The target is a density of 5.54 g/cm³ for Sc2AlInN4 (Imma), with an accepted deviation of 0.02 g/cm³. The required pressure is found from a series of PBEsol calculations in GPAW. The available settings are limited to 0, 3, 6 and 9 GPa, and no runs are possible at other values.

The first run is made at 9 GPa and gives 5.71 g/cm³. The value obtained so far is too high. Since pressure raises the density, the next run is made with 3 GPa, which gives 5.57 g/cm³. To continue the change that moved the value toward the target, the next run is placed at 0 GPa. The result is 5.49 g/cm³. The search ends without a match. Between 0 GPa and 3 GPa, which are neighbours among the available settings, the target of 5.54 g/cm³ is crossed, yet both results fall outside the tolerance. 3 GPa comes closest, giving 5.57 g/cm³. Linear interpolation places the target at about 1.9 GPa.